Out of 14 crystals of space group F-43m that contain chlorine, we look for one with a band gap of 2.6 eV, within 0.2 eV, and compute the band gap one candidate at a time with PBE in VASP.

We start with what we have, the mean atomic mass of every candidate:

| candidate | mean atomic mass (u) |
|---|---|
| CsKTeCl6 | 56.92 |
| CsKLaAgCl6 | 63.15 |
| TlClO4 | 50.64 |
| RbClO4 | 30.82 |
| CsRbTiCl6 | 53.22 |
| CsKAgSbCl6 | 61.43 |
| CsClO4 | 38.73 |
| CsKAgAuCl6 | 68.95 |
| CsKLiLaCl6 | 53.06 |
| CsRbHfCl6 | 67.73 |
| CsRbZrCl6 | 58.03 |
| CsKScAgCl6 | 53.75 |
| CsKTaCl6 | 62.85 |
| CsKSnCl6 | 55.94 |

Among crystals of space group F-43m that contain chlorine, a higher mean atomic mass mostly goes with a smaller band gap, judging by earlier results. That guides our choice here.

We try CsKAgSbCl6 first and find 1.3 eV. Since we're below the target, we try CsKScAgCl6, with its lower mean atomic mass of 53.75 u. It gives 3.3 eV. If we draw a straight line through the last two points, the target sits near a mean atomic mass of 56.44 u. The closest remaining candidate is CsKTeCl6, at 56.92 u, and it gives 2.7 eV. That matches what we want, so this crystal is our answer.